This section seeks, among 13 crystals that contain zinc, one whose isotopically pure lattice thermal conductivity at 300 K is 20.81 W/(m K) within 1.00 W/(m K). Each candidate is calculated in turn with PET-OMat-S in UPET 0.3.1.

Values of the Debye temperature, known from earlier calculations, are collected below for all candidates.

```
candidate           elastic Debye temperature (K)
Zn2BeSeS2 (P3m1)                           362.32
Zn2HgTe3 (I-4m2)                           180.59
ZnGeN2 (I-42d)                             584.43
ZnS (P6_3mc)                               357.88
MgZn2SeS2 (I-4m2)                          313.72
Mg2ZnCdO4 (P3m1)                           410.00
Zn2Cd2Te3Se (P3m1)                         180.29
Mg3ZnSe4 (P-43m)                           255.01
Zn2CdSeS2 (I-4m2)                          276.20
Zn3Te2S (P3m1)                             242.23
ZnSe (zinc blende)                         270.45
MgZn2SeS2 (P3m1)                           306.11
ZnBeS2 (P6_3mc)                            469.07
```

Within crystals that contain zinc, earlier results show that the isotopically pure lattice thermal conductivity at 300 K is mostly higher where the Debye temperature is higher. This tendency guides the selection. With ZnBeS2 as the first candidate, the result is 24.16 W/(m K). Next comes Mg2ZnCdO4, chosen for its lower Debye temperature of 410.00 K because the last result was too high, and it yields 21.11 W/(m K). The tolerance is satisfied, which identifies this crystal as the one the search was looking for.